Matching a specified elastic constant C12 among crystals of four elements

Target: elastic constant C12 of 139.99 GPa, tolerance 6.00 GPa. Candidates: 10 crystals of four elements. Method: SevenNet-0. Program: SevenNet 0.13.0. Calculations are made one candidate at a time. Values of volume per atom for all candidates are available from earlier calculations and are given in the table.

| candidate | volume per atom (Å³) |
|---|---|
| ScAlInN3 (P3m1) | 11.1 |
| Hf2Ti2VN5 (R3m) | 10.4 |
| SrZrS2F2 (P4mm) | 16.7 |
| Al2In4Sb5P (P3m1) | 32.4 |
| BaCaFeH6 (F-43m) | 11.9 |
| Ba2CoNiO5 (P4/mmm) | 14.2 |
| ZrHfTiN3 (P3m1) | 11.2 |
| LiHf2InO6 (R3) | 12.5 |
| Ca2ZrTiO6 (P4/mmm) | 13.1 |
| ZnCu2PbS4 (I-42m) | 21.2 |

Earlier results for crystals of four elements show that those with a larger volume per atom mostly have a lower elastic constant C12. This guides the choice of candidates.

1. Starting with Hf2Ti2VN5, the calculation yields an elastic constant C12 of 188.48 GPa.
2. Above target. Selecting a larger volume per atom: SrZrS2F2, volume per atom 16.7 Å³, result 58.42 GPa.
3. From a linear estimate, the target corresponds to a volume per atom near 12.7 Å³. LiHf2InO6, with 12.5 Å³, is the nearest remaining choice and gives 97.40 GPa.
4. Below target. Selecting a smaller volume per atom: ScAlInN3, volume per atom 11.1 Å³, result 136.66 GPa.

This is the crystal that was looked for. No further candidates are examined.